## Finding the share of Sc replaced by Ga at which Sc2GeO5 (C2/c) reaches a set lattice parameter a

Sought is the share of Sc replaced by Ga that brings the lattice parameter a of Sc2GeO5 (C2/c) to 10.786 Å, to within 0.020 Å, as calculated with r2SCAN in the unnamed plane-wave code. The setting must be one of 0, 33.3, 41.7, 91.7 and 100 %, as no other runs are possible.

A first calculation at 41.7 % yields 10.734 Å. Too low so far. A second run at 100 %, needed to see the direction, gives 10.526 Å.

From the last two runs, a linear estimate gives about 27.1 %. Of the settings available, 33.3 % is nearest: 10.780 Å. That result is close enough to the target of 10.786 Å, and the search stops after three runs.

The table below collects every run from the steps above, in the order they were carried out.

```
share replaced (%)	a (Å)
41.7	10.734
100	10.526
33.3	10.780
```